The aim is to find the pressure that brings the volume per atom of Al4SbAsP2 (Pmm2) to 20.31 Å³ within 0.10 Å³, using GFN1-xTB calculations performed in tblite 0.8.0. The available runs are restricted to the settings 0, 2, 4 and 8 GPa.

Starting at 0 GPa, the calculation returns 22.20 Å³.

It is known that pressure lowers the volume per atom. With the present value too high, the appropriate next setting is 2 GPa, and it gives 21.56 Å³.

A straight line through the last two runs reaches the target at about 5.9 GPa. The nearest available setting is 4 GPa, which gives 21.07 Å³.

A linear estimate from the last two runs places the target near 7.1 GPa. The closest setting available, 8 GPa, yields 20.26 Å³.

The value is within the tolerance of the target, so the search stops here, after four runs in total.